Here the aim is to adjust the biaxial strain in the (0001) plane until the band gap of Al2GaInO6 (R3) comes within 0.030 eV of 2.691 eV. Each run is a calculation with PBE in Quantum ESPRESSO 7.5. Only the settings -1.6, -0.8, 0, +0.8 and +1.6 % are available for the calculations.

The first run, at 0 %, gives 2.979 eV. The result exceeds the target. With only one point, the right direction is unknown, so a second calculation follows at −0.8 %. It gives 3.101 eV. A straight line through the last two results reaches the target at about +1.89 %. The nearest available setting is +1.6 %, which gives 2.702 eV. The value agrees with the target of 2.691 eV within the tolerance, which concludes the search after three runs.